# Which of the crystals of space group Cm has the wanted formation energy

The target was a formation energy of -0.41 eV/atom, within 0.02 eV/atom. The candidates were 10 crystals of space group Cm. I calculated one at a time, with MACE-MPA-0 in MACE 0.3.16. From earlier calculations, the candidates have the following mean nearest-neighbour distances.

```
candidate       mean nearest-neighbour distance (Å)
Al3Ga3Bi2SbAs3                                 2.55
AlGa2InBi3As                                   2.66
Cu4SiSnTe6                                     2.60
Al5InAs2P4                                     2.41
Al4Ru3                                         2.51
Zn5Cd3S8                                       2.39
GeSn3Pb4                                       2.81
AlInP2                                         2.43
Ga3In3As5P                                     2.52
Mg2Ge2Te3Se2S                                  2.65
```

Among crystals of space group Cm, a larger mean nearest-neighbour distance mostly goes with a higher formation energy. That guides the choice here.

1. First up was Al3Ga3Bi2SbAs3. The result was -0.18 eV/atom.
2. The result was above the target. So I went to a smaller mean nearest-neighbour distance and chose AlInP2 (2.43 Å). That gave -0.41 eV/atom.

This one fits, so I stopped here.